At which number of layers does the density of states near the Fermi level of VInGeC (R3m) reach 0.386 states/eV per atom, within 0.004 states/eV per atom? We answer this with calculations using rev-vdW-DF2 in VASP. The runs are limited to 1, 2, 3 and 4 layers.

A first run at 4 layers gives 0.378 states/eV per atom. The first run used the setting at one end of the range, and its result was too low. Only settings on one side of it are left. The next run uses 2 layers. It gives 0.413 states/eV per atom. The results at 2 layers and 4 layers lie on either side of the target. A run at 3 layers, between them, gives 0.388 states/eV per atom. This value is close enough to the target. No further runs are needed.